Using GPAW 26.7.0 with PBEsol+D3(BJ), I determine which of 12 crystals of three elements has a band gap of 3.2 eV, to within 0.1 eV, by calculating one candidate after another. The geometries had been relaxed with PBE before I ran these calculations. Known beforehand is the mean atomic mass of each candidate, as listed here:

```
candidate,structure,mean atomic mass (u)
Zn6AgAu,R-3m,87
BaSrF4,R-3m,50
LiInSe2,Pna2_1,70
K5Sr2P3,I4/mmm,46
GaInAs2,P-4m2,84
ZnCdTe2,R3m,108
AlCuSe2,I-42d,62
BaSeS,Cc,83
Ga5InP6,Cm,54
MgZn3O4,Amm2,36
Si2GeN4,Cc,26
ZnHgSe2,P3m1,106
```

Guide for the search: among crystals of three elements, earlier results show that a higher mean atomic mass mostly comes with a smaller band gap. The first candidate is GaInAs2, which gives 0.0 eV. The last value is too low. I continue with MgZn3O4, whose mean atomic mass of 36 u is lower, and get 1.2 eV. Since the result falls short of the target, I choose Si2GeN4, with a lower mean atomic mass of 26 u. It yields 3.2 eV. That matches the target of 3.2 eV within the tolerance, and I stop after three runs.